# Screening crystals that contain tin for a chosen mean nearest-neighbour distance

The target is a mean nearest-neighbour distance of 1.90 Å, within 0.01 Å, among 11 crystals that contain tin. Each candidate is calculated separately with rigid-ion Morse in LAMMPS. The candidates and their known mean atomic mass are as follows:

```
candidate       structure  mean atomic mass (u)
Sc2Sn2O7             C2/m                  39.9
BaSrTiSnO6           P4mm                  48.8
BaSr2Sn3O9         P4/mmm                  54.2
Mg2SnO4              Pbam                  33.0
ZrSnO4            P-42_1m                  45.7
Zn2Sn3O8             C2/m                  47.3
Mg2Zn2Ge3SnO12         R3                  35.4
SnO2             P6_3/mmc                  50.2
Sr2TiSnO6            R-3m                  43.8
Ge2SnO6              C222                  40.0
GeSnO4              P-4m2                  42.6
```

In earlier results for crystals that contain tin, mean atomic mass and mean nearest-neighbour distance mostly rise together, a higher mean atomic mass coming with a larger mean nearest-neighbour distance. The next candidate is chosen accordingly.

Calculated first, BaSrTiSnO6 gives 2.15 Å. The value is too high, so Mg2Zn2Ge3SnO12 is tried next for its lower mean atomic mass of 35.4 u. It gives 1.91 Å. The search therefore ends here with the crystal sought.